### Determination of the biaxial strain in the (001) plane that sets the mean nearest-neighbour distance of Y3ReB7 (Cmcm)

Target: a mean nearest-neighbour distance of 2.0767 Å for Y3ReB7 (Cmcm), within 0.0010 Å. Variable: biaxial strain in the (001) plane. Method: PET-OMat-S in UPET. The settings at which a run can be performed are -2.4, -1.6, -0.8 and 0 %, and no intermediate values are available.

Run 1 is made at -1.6 %. Result: 2.0705 Å.
The current value is too low. Since stretching a crystal usually moves its atoms apart, the next run moves to -0.8 %, which gives 2.0774 Å.
This is within the tolerance of the target, and the search stops after two runs.